Calculations with AM05 in Quantum ESPRESSO 7.5 are used to determine the thickness of a film with (001) faces at which the density of states near the Fermi level of WSi2 (I4/mmm) equals 0.388 states/eV per atom, within 0.040 states/eV per atom. All structures were relaxed with PBEsol before these calculations. Calculations are available only at the following settings: 3.9, 7.8, 11.7 and 15.6 Å.

The search starts at 3.9 Å, with a result of 1.083 states/eV per atom. The first run used the extreme setting at one end of the available range, and its value was already too high. Only settings on one side of it could therefore bring the value down, and the next run used 7.8 Å, which gave 0.614 states/eV per atom. The last change moved toward the target but fell short, so the next run is at 11.7 Å, further in the same direction. It gives 0.513 states/eV per atom. The last step went in the right direction but not far enough. The next run, further on at 15.6 Å, gives 0.362 states/eV per atom. The deviation from the target is within the tolerance. The search therefore ends.

The table below lists all runs described above, in the order in which they were made.

| thickness (Å) | DOS within 0.2 eV of the Fermi level (states/eV per atom) |
|---|---|
| 3.9 | 1.083 |
| 7.8 | 0.614 |
| 11.7 | 0.513 |
| 15.6 | 0.362 |